The task is to find the biaxial strain in the (001) plane at which the Fermi velocity of MnNiSb (half-Heusler) reaches 8.00 ×10⁵ m/s, to within 0.01 ×10⁵ m/s. Calculations with PBEsol in VASP are used to answer it. The settings that can be calculated are 0, +0.75, +1.5 and +2.25 %. Values in between cannot be run.

We began at +1.5 %, which gives 8.09 ×10⁵ m/s. The result exceeds the target, but one run cannot show the trend. A second run at +2.25 % gives 8.00 ×10⁵ m/s. That lies within tolerance, and no further runs are needed.